At which strain along [001] under uniaxial stress does the density of HfTi2Ta3N6 (Pmm2) reach 11.962 g/cm³, within 0.007 g/cm³? r2SCAN calculations in the unnamed code are used to find out. Runs are available only at -1.5, -0.75, 0, +0.75 and +1.5 %.

At 0 %, the starting point, the result is 11.930 g/cm³.

The current value is too low, and stretching a crystal usually lowers its density. This points to -0.75 % as the next setting. It gives 11.966 g/cm³. This meets the target of 11.962 g/cm³ within the allowed deviation. No further runs are needed.